# Finding a crystal with a given longitudinal speed of sound among crystals of space group C2/m

This example searches among 10 crystals of space group C2/m. The goal is a longitudinal speed of sound of 5.9 km/s, within 0.1 km/s. Each run calculates one candidate with rigid-ion Morse in LAMMPS. Earlier calculations give the volume per atom of each candidate. They are listed below.

```
candidate  volume per atom (Å³)
Sr3Ca2O5                  15.57
ZrSi2GeO8                  9.64
Zn2GeSnO6                 11.49
Al4SnO8                   10.21
Sc2Si2O7                  11.66
Al4SiO8                    9.24
GeO2                       9.90
Al4GeO8                    9.57
Si2GeSnO8                  9.44
Al2O3                      8.93
```

To choose, we look at earlier results for crystals of space group C2/m. There, a lower longitudinal speed of sound mostly goes with a larger volume per atom.

The search begins with GeO2, which gives 8.0 km/s.

We are too high. A crystal with a larger volume per atom should help. Sc2Si2O7 has 11.66 Å³ and gives 9.3 km/s.

The value for Sc2Si2O7 went away from the target. The volume per atom is clearly not the only factor. The search continues. We are too high. A crystal with a larger volume per atom should help. Sr3Ca2O5 has 15.57 Å³ and gives 5.9 km/s.

The calculation for Sr3Ca2O5 gives 5.9 km/s, within the tolerance. The answer is Sr3Ca2O5, found after three runs.